For HfO2 (P4_2/nmc), the pressure is varied until the shear modulus equals 101 GPa within 1 GPa. Each run uses PBEsol in VASP. The available settings are restricted to 0, 2.5, 5 and 7.5 GPa.

Run 1 is made at 0 GPa. Result: 78 GPa.

The first run used the outermost setting and gave a value that is too low. Only settings on one side remain, so the next run uses 5 GPa. It gives 94 GPa.

Fitting a straight line to the last two results puts the target near 7.2 GPa. The run is made at 7.5 GPa, the nearest available setting, and gives 101 GPa.

The result matches 101 GPa within the tolerance. The search ends here.